Among 13 crystals that contain cadmium, one with a volume per atom of 22.01 Å³ is sought. The tolerance is 0.70 Å³. Calculations use PBE in VASP 6.6.1 and cover one candidate per run. For each candidate, the mean atomic mass is already known. It is given below.

| candidate | structure | mean atomic mass (u) |
|---|---|---|
| ZnCdF4 | I4_1/a | 42.3 |
| La2CdNiSb4 | P-4m2 | 117.0 |
| Zn3CdO4 | Cm | 46.6 |
| La2CdGeO6 | P4/mmm | 55.9 |
| Cd2P2O7 | C2/m | 36.3 |
| Cd2Sn2TeSeS2 | Pmm2 | 91.6 |
| Lu6CdAu | Pm-3 | 169.9 |
| Cd2Bi | P6/mmm | 144.6 |
| Cd3TeSeS | Cm | 96.0 |
| Na2CdGe | F-43m | 57.8 |
| Zn2Cd4Te3Se3 | Cm | 100.0 |
| Cr3AlCd2S8 | R-3m | 47.4 |
| CdGeBiN | P3m1 | 102.0 |

Earlier results cover crystals that contain cadmium. Within this group, the volume per atom is mostly larger when the mean atomic mass is higher. This trend guides the next choice.

First, CdGeBiN is tried. Its volume per atom is 24.26 Å³. Since the value is too high, Cd2Sn2TeSeS2 follows. Its mean atomic mass of 91.6 u is lower. The calculation gives 25.81 Å³. The step to Cd2Sn2TeSeS2 went the wrong way. The mean atomic mass is therefore not the only factor. Since the value is too high, Na2CdGe follows. Its mean atomic mass of 57.8 u is lower. The calculation gives 22.22 Å³. This is the crystal looked for. The search concludes.